**Finding the biaxial strain in the (001) plane that gives SnO2 (rutile) a chosen density**

We look for the biaxial strain in the (001) plane that brings the density of SnO2 (rutile) to 6.54 g/cm³ within 0.03 g/cm³, using PBE in Quantum ESPRESSO. The set of possible settings consists of -3, -1.5, 0, +1.5 and +3 % and nothing in between.

The search begins at 0 %, which gives 6.65 g/cm³. The current result is too high. We use the fact that stretching a crystal usually lowers its density and choose +3 % as the next setting. This run gives 6.39 g/cm³.

A straight line through the last two runs reaches the target at about +1.3 %. The nearest available setting, +1.5 %, gives 6.52 g/cm³. This matches the target 6.54 g/cm³ within the tolerance, so no further run is needed. The search uses three runs.

The following table collects the runs in the sequence in which they are carried out.

\begin{tabular}{lr}
\hline
strain (\%) & density (g/cm³) \\
\hline
0 & 6.65 \\
3 & 6.39 \\
1.5 & 6.52 \\
\hline
\end{tabular}